### The biaxial strain in the (010) plane at which NiPdPt2Si4 (Pm) attains a chosen density

For NiPdPt2Si4 (Pm), we searched for the biaxial strain in the (010) plane that brings the density to 10.122 g/cm³, allowing a deviation of 0.007 g/cm³, using LDA as implemented in VASP. Runs are available at -1.5, -1, -0.5 and 0 % and at no other settings.

A first run at 0 % returns 9.986 g/cm³.

The value so far is too low. Since stretching a crystal usually lowers its density, the next run moved to −1 %, which gave 10.073 g/cm³.

From a straight line through the last pair of results, the target should be reached near −1.56 %. The nearest setting available to us is −1.5 %, and it yields 10.119 g/cm³.

This is close enough to 10.122 g/cm³ to satisfy the tolerance, and the search stops at this point.

We list the complete sequence of runs below, from first to last.

| strain (%) | density (g/cm³) |
|---|---|
| 0 | 9.986 |
| −1 | 10.073 |
| −1.5 | 10.119 |